Choosing among sheets that contain tellurium to match a set interlayer binding energy

Using LDA in GPAW 26.7.0, we look through 10 sheets that contain tellurium one by one for an interlayer binding energy of 0.5017 J/m², within 0.0100 J/m². We already have the layer spacings of all the candidates from earlier work:

```
candidate                           form  layer spacing (Å)
CoTe2               parallel, Te over Co               5.79
MoTe2            turned 180°, Te over Te               7.72
WTeSe      turned 180°, Se over a hollow               6.87
BiAsTeSe2        turned 180°, Te over Se              10.35
Sb2TeSe2         turned 180°, Se over Se               9.62
Bi2Te2Se         turned 180°, Te over Te              10.91
HfTeS                parallel, Te over S               6.85
GaInTe2          turned 180°, Te over In               8.46
WTeS               turned 180°, S over W               6.47
B2TeC             turned 180°, B over Te               6.04
```

Earlier results for sheets that contain tellurium show that those with a larger layer spacing mostly have a lower interlayer binding energy, which guides the choice.

1. The search begins with B2TeC, giving 0.4346 J/m².
2. This is below the target, so we move to a crystal with a smaller layer spacing, namely CoTe2 (5.79 Å), which gives 0.4948 J/m².

This crystal is the one sought, which ends the search after two runs.